We look for the pressure at which Zr3HfSe8 (P-43m) has a density of 6.51 g/cm³. A result within 0.01 g/cm³ of this counts as a match. All runs use PBEsol in VASP. The settings available to us are limited to 0, 0.5, 1 and 2 GPa, so the search has to stay within these values.

We begin at 0 GPa. This first run gives 6.47 g/cm³. The value so far is too low. We know that pressure raises the density, so the next setting should lie on the side this points to. We try 1 GPa, which gives 6.54 g/cm³. A linear estimate from the last two runs puts the target at about 0.57 GPa. The nearest setting we can use is 0.5 GPa, which gives 6.51 g/cm³. This is within the tolerance, so we stop. In total the search needed three runs.